A search of crystals that contain oxygen for a prescribed minimum direct gap

The question is which of 9 crystals that contain oxygen has a minimum direct gap of 2.35 eV, within 0.07 eV. The minimum direct gap is calculated for one candidate at a time with PBE in SIESTA.

Values of the formation energy are available for every candidate from prior calculations. They are given in the table.

```
candidate             formation energy (eV/atom)
La2O3 (P6/mmm)                             −3.22
La2LuYO6 (Pm)                              −3.59
ZrHf2SiO8 (Cmm2)                           −3.17
BaSrHf2O6 (Imm2)                           −3.44
Ba3ZrTi2O9 (Cmm2)                          −3.38
ScNbPb2O6 (Pmm2)                           −2.44
BaSrCaMgSn2O8 (P3m1)                       −2.22
BNO2 (Pmm2)                                −0.81
BaZrSnPbO6 (Pmm2)                          −2.45
```

The selection relies on a trend found earlier for crystals that contain oxygen: a higher formation energy mostly accompanies a smaller minimum direct gap.

The first candidate is ZrHf2SiO8, whose minimum direct gap comes out as 2.49 eV. The result exceeds the target. The next candidate is therefore BaZrSnPbO6, whose formation energy is higher at −2.45 eV/atom. Its result is 2.57 eV. Against the expected tendency, BaZrSnPbO6 lies further from the target than the previous candidate. The formation energy is thus not the only factor, and the search goes on. Since the value is too high, the search moves to a higher formation energy and takes BaSrCaMgSn2O8 (−2.22 eV/atom), which yields 2.07 eV. A straight line through the two latest results reaches the target at a formation energy near −2.35 eV/atom. With −2.44 eV/atom, ScNbPb2O6 is the nearest remaining candidate and gives 2.35 eV. This is the crystal that was looked for, and the search stops here.